Here we search among 11 films with (010) faces for an ionisation energy of 5.8 eV. A result within 0.1 eV counts as a match. We calculate the candidates one after another with PBEsol in GPAW 26.7.0. The crystal structures used here were relaxed beforehand with a different method, r2SCAN.

Here are the candidates together with their band gaps, taken from earlier calculations.

| candidate | crystal structure | film | band gap (eV) |
|---|---|---|---|
| PbSO3(010) | P2_1/m | 5.3 Å | 3.259 |
| AlGaIn2P4(010) | Cm | 10.1 Å | 1.052 |
| HfTiO4(010) | P2_12_12 | 7.6 Å | 2.500 |
| Cd3SeS2(010) | Imm2 | 18.8 Å | 1.069 |
| ZnHg2Te3(010) | Imm2 | 6.9 Å | 1.013 |
| HgP4(010) | P2_1/c | 13.0 Å | 0.459 |
| Ga4Sb3As(010) | Cm | 10.6 Å | 0.527 |
| Al2GaAsP2(010) | Imm2 | 9.8 Å | 0.843 |
| ZrHfTi2O8(010) | Imm2 | 10.1 Å | 1.824 |
| SiGeO4(010) | Pc | 14.2 Å | 3.224 |
| TiO2(010) | Pbca | 13.8 Å | 2.161 |

Let us use what is already known about films with (010) faces. For these crystals, earlier results show that a larger band gap mostly comes with a higher ionisation energy, and this helps us decide which candidate to try. Our first choice is Al2GaAsP2(010), and the calculation gives 5.3 eV. Too low. So the next pick has a larger band gap. Cd3SeS2(010), with 1.069 eV, gives 5.8 eV. We can stop here: this crystal meets the target of 5.8 eV.